**Matching the minimum direct gap of PbTiO3 (cubic perovskite) to a goal through the pressure**

The question here is at which pressure the minimum direct gap of PbTiO3 (cubic perovskite) reaches 1.534 eV, within 0.004 eV. We answer it with PBEsol calculations in the unnamed code. The available settings are limited to 0, 2.5, 5, 7.5 and 10 GPa.

Our first try is at 0 GPa, which gives 1.575 eV. The value from the first run, made at one end of the range of settings, is too high. The remaining candidates all lie on one side of it. Taking 2.5 GPa next, we get 1.554 eV. The last two runs, joined by a straight line, put the target at roughly 4.9 GPa. At 5 GPa, the closest setting to that, the result is 1.533 eV. This is close enough to the target, and no further runs are needed.